## Picking one of the crystals that contain strontium by its transverse speed of sound

We look for a crystal with a transverse speed of sound of 4.00 km/s, within 0.05 km/s. There are 12 crystals that contain strontium to choose from. Each candidate is calculated on its own, with MACE-MPA-0+D3(BJ) in MACE 0.3.16. Here is the volume per atom for each candidate, taken from earlier calculations.

```
candidate                  volume per atom (Å³)
Sr2SiO4 (I4/mmm)                         12.073
Sr2HfTiO6 (P4/mmm)                       13.043
BaSrBi4O12 (P2/m)                        17.175
BaSrHf2O6 (Fm-3m)                        14.311
BaSrZr2O6 (Fm-3m)                        14.861
SrS (rock salt)                          26.839
SrZrO3 (cubic perovskite)                14.546
BaSr2ZrTi2O9 (P-3m1)                     13.068
Sr2ZrHfO6 (P4/m)                         13.943
Sr3ZrTi2O9 (P-3m1)                       12.817
BaSrTi2O6 (Fm-3m)                        12.459
SrO (rock salt)                          17.104
```

Earlier results for crystals that contain strontium show a pattern. Those with a larger volume per atom mostly have a lower transverse speed of sound. This guides our choice.

The search begins with Sr2SiO4, which gives 4.06 km/s. The result is too high, so we go to a larger volume per atom. The next candidate is BaSrTi2O6 (volume per atom 12.459 Å³). We get 4.53 km/s. BaSrTi2O6 gives a result further from the target. This contradicts the rule of thumb. Other things besides the volume per atom matter. We keep searching. Since the value is too high, the next candidate is BaSrZr2O6, whose volume per atom is larger (14.861 Å³). Result: 4.00 km/s. So this crystal is the one we wanted. We stop.